Volume per atom of TiTa2C3 (P-3m1) as a function of strain along [0001] under uniaxial stress

At which strain along [0001] under uniaxial stress does the volume per atom of TiTa2C3 (P-3m1) come to 10.846 Å³, within 0.010 Å³? Calculations with PBE in VASP 6.6.1 give the answer. Results can be looked up for the settings -3.6, -2.4, -1.2 and 0 %, but not for any intermediate setting.

The first run, at 0 %, gives 10.907 Å³. At this point the result is too high. It is known that stretching a crystal usually gives it more volume. The search therefore continues with -1.2 %, and the value becomes 10.839 Å³. With this result the target of 10.846 Å³ is met, and the search ends. For an exact value of 10.846 Å³, interpolation between the runs gives about -1.08 %.